Using PBE in GPAW, I searched for the biaxial strain in the (100) plane at which BaAl4 (I4/mmm) has a mean nearest-neighbour distance of 2.8550 Å, within 0.0060 Å. Settings other than -4.5, -3, -1.5 and 0 % could not be run, so only those values are covered.

I began at 0 % and got 2.8720 Å.

So far the result is too high, and stretching a crystal usually moves its atoms apart. That points to -3 %, and running it gave 2.8117 Å.

Drawing a straight line through the last two points puts the target near -0.8 %. At -1.5 %, the closest setting available, the result is 2.8406 Å.

Since -1.5 % and 0 % are adjacent settings and their results straddle 2.8550 Å without either landing within tolerance, there is nothing more to try. The nearest is -1.5 %, giving 2.8406 Å. Drawing a straight line between the two gives about -0.8 %.